# Mean nearest-neighbour distance across crystals of four elements: finding a suitable candidate

We look among 13 crystals of four elements for one with a mean nearest-neighbour distance of 2.160 Å, to within 0.030 Å. Each candidate is calculated separately with PET-OMAD-S in UPET. The table below gives the known mean atomic mass of each candidate.

| candidate | structure | mean atomic mass (u) |
|---|---|---|
| YIn2Cu3O6 | C2/m | 50.4 |
| Zn3CdTe2Se2 | Cmm2 | 90.2 |
| Al3GaSbAs3 | Cm | 62.1 |
| AlGa2In2Sb5 | C222 | 100.5 |
| ScAl2Ga3N6 | P3m1 | 32.7 |
| Ca4SnPbO8 | P2/m | 43.9 |
| Hf6W6BiSb3 | R3 | 171.8 |
| YMg2AsC | P4mm | 44.9 |
| Ca2VInO6 | P4/mmm | 34.2 |
| TiAl7Rh3W | P312 | 60.8 |
| Na2La2Ti3O10 | I4/mmm | 36.9 |
| ZrTiSn2O6 | P4/mmm | 47.3 |
| LaAl2BiO6 | R32 | 49.8 |

Earlier results for crystals of four elements show that those with a higher mean atomic mass mostly have a larger mean nearest-neighbour distance. We use this to guide the choice of the next candidate.

1. Starting with Na2La2Ti3O10, we obtain 2.007 Å.
2. The result falls short, so we pick Al3GaSbAs3, with a higher mean atomic mass of 62.1 u. Its result is 2.476 Å.
3. The last two results, joined by a straight line, indicate a mean atomic mass of about 45.1 u. The next candidate is therefore YMg2AsC, whose mean atomic mass of 44.9 u is closest, and the calculation gives 2.364 Å.
4. To bring the value down toward the target, we try a lower mean atomic mass. Ca4SnPbO8, at 43.9 u, gives 2.191 Å.

After four runs, the search stops here without a match. To meet the target of 2.160 Å, the mean atomic mass would need to lie between 36.9 u and 43.9 u, and no untried candidate has a value in that window. The nearest we came was Ca4SnPbO8, with 2.191 Å.